Which of the films that contain lanthanum has the wanted ionisation energy

Target: an ionisation energy of 3.598 eV, within 0.100 eV. Candidates: 9 films that contain lanthanum. Each is calculated in turn with r2SCAN, using the unnamed plane-wave code. Each candidate's mean nearest-neighbour distance, as found in earlier calculations, is given in the table.

\begin{tabular}{lrrr}
\hline
candidate & crystal structure & film & mean nearest-neighbour distance (Å) \\
\hline
LaTaSiGeO8(100) & I-4m2 & 6.9 Å & 1.774 \\
LaNbO4(110) & C2/c & 9.8 Å & 1.951 \\
LaZnPO(100) & P4/nmm & 8.0 Å & 2.327 \\
LaClO(100) & P4/nmm & 8.3 Å & 2.548 \\
LaYO3(001) & C2/m & 11.4 Å & 2.279 \\
LaBiTeO2(100) & I4mm & 6.1 Å & 2.448 \\
LaSi(010) & Pnma & 4.0 Å & 2.686 \\
LaAs2(001) & P2\_1/c & 15.2 Å & 2.668 \\
LaNiBi(110) & half-Heusler & 11.7 Å & 2.692 \\
\hline
\end{tabular}

Since earlier results for films that contain lanthanum mostly pair a larger mean nearest-neighbour distance with a lower ionisation energy, the search is guided by the mean nearest-neighbour distance.

The first candidate is LaNiBi(110). Its ionisation energy comes out as 3.431 eV. Too low, so next a crystal with a smaller mean nearest-neighbour distance: LaAs2(001), at 2.668 Å. It gives 3.635 eV. This is the crystal sought, and the search stops here after two runs.